Which biaxial strain in the (10-10) plane brings the density of MgZnO2 (P-6m2) to 4.522 g/cm³, within 0.004 g/cm³, was established by successive PBE+U calculations with VASP. Calculations are available only at -2.25, -1.5, -0.75 and 0 %, so the search is confined to these settings.

A first run at -1.5 % produces 4.551 g/cm³.
It is known that stretching a crystal usually lowers its density. As the result so far was too high, the search continued with 0 %, yielding 4.492 g/cm³.
The straight line connecting the two latest results crosses the target at about -0.76 %, and the nearest available choice, -0.75 %, gives 4.521 g/cm³.
That result falls within the tolerance, which brought the search to an end.